We search 11 crystals of space group I-4 for one with an elastic constant C33 of 53.79 GPa (to within 4.00 GPa), calculating candidates one by one with PET-OMat-S in UPET.

The table below lists the mean nearest-neighbour distance for every candidate, taken from earlier calculations.

\begin{tabular}{lr}
\hline
candidate & mean nearest-neighbour distance (Å) \\
\hline
LiMnAsO4 & 1.8220 \\
Si9Ge & 2.3716 \\
Cd2GePbAs4 & 2.5734 \\
Si9Pb & 2.3956 \\
Si4Ge5Sn & 2.4474 \\
Si9Sn & 2.3891 \\
AlGa4Sb5 & 2.6918 \\
Cd4HgTe5 & 2.8711 \\
CoAg2SiTe4 & 2.6273 \\
Be2GeSnAs4 & 2.3439 \\
HfSiSn2O8 & 1.8887 \\
\hline
\end{tabular}

In earlier results for crystals of space group I-4, candidates with a larger mean nearest-neighbour distance were mostly those with a lower elastic constant C33. This informs which one we try next. Our first calculation, for Be2GeSnAs4, yields 103.30 GPa. The value is above the target. The next candidate should have a larger mean nearest-neighbour distance. Cd2GePbAs4 has 2.5734 Å, and it gives 61.04 GPa. Drawing a straight line through the latest two results gives a mean nearest-neighbour distance of about 2.6128 Å. We calculate CoAg2SiTe4 (2.6273 Å) and obtain 55.77 GPa. This crystal fits the search, and no further candidates need to be checked.